**Setting the formation energy of ZnSiN2 (Pna2_1) by varying the share of Zn replaced by Mg**

Our question concerns ZnSiN2 (Pna2_1): which share of Zn replaced by Mg yields a formation energy of -0.9346 eV/atom within 0.0200 eV/atom? We proceed by running PET-OMAD-S calculations in UPET 0.3.1. Since calculations could be done at 0, 25, 50, 75 and 100 % only, the question must be answered among these values.

At 75 %, the starting point, the result is -1.2147 eV/atom.

The result lies below the target, and the direction is not yet known, so we add a run at 100 %. It gives -1.3069 eV/atom.

We moved away from the target, so we reverse and run at 50 %. The result is -1.1236 eV/atom.

The step helped but was too small, so we continue to 0 % and find -0.9328 eV/atom.

Since this is within the tolerance of the target value, the search is complete after four runs.

If we interpolate between the runs, we find that precisely -0.9346 eV/atom corresponds to about 0.5 %.